Which of 10 crystals that contain hafnium has a mean nearest-neighbour distance of 2.1984 Å, within 0.0200 Å? We calculate the mean nearest-neighbour distance with PBEsol in VASP, one candidate at a time.

Our starting point is the mean atomic mass of each candidate, listed below.

<table>
<tr><th>candidate</th><th>structure</th><th>mean atomic mass (u)</th></tr>
<tr><td>HfTiCN</td><td>Cm</td><td>63</td></tr>
<tr><td>HfNbMo2O8</td><td>P2</td><td>49</td></tr>
<tr><td>SrCaHfNbO6</td><td>F-43m</td><td>50</td></tr>
<tr><td>HfNiGe2</td><td>Pmn2_1</td><td>96</td></tr>
<tr><td>ZrHf2IrSi4</td><td>Pm</td><td>94</td></tr>
<tr><td>HfNbB2</td><td>R-3m</td><td>73</td></tr>
<tr><td>HfTa2W2C5</td><td>C2/m</td><td>97</td></tr>
<tr><td>HfSiCO6</td><td>P1</td><td>35</td></tr>
<tr><td>Hf2TiC2N</td><td>I4mm</td><td>74</td></tr>
<tr><td>Hf3Cr2N5</td><td>R-3m</td><td>71</td></tr>
</table>

For crystals that contain hafnium, earlier results link a higher mean atomic mass to a larger mean nearest-neighbour distance in most cases. We let this steer the search.

We begin the search with HfSiCO6 and obtain 1.5229 Å. The value is too low. Next comes ZrHf2IrSi4, whose mean atomic mass of 94 u is higher, and it gives 2.5483 Å. A linear estimate from the last two results points to a mean atomic mass of about 74 u. We take Hf2TiC2N, at 74 u the closest remaining candidate, and obtain 2.2087 Å. That value matches the target, 2.1984 Å, and the search ends after three runs.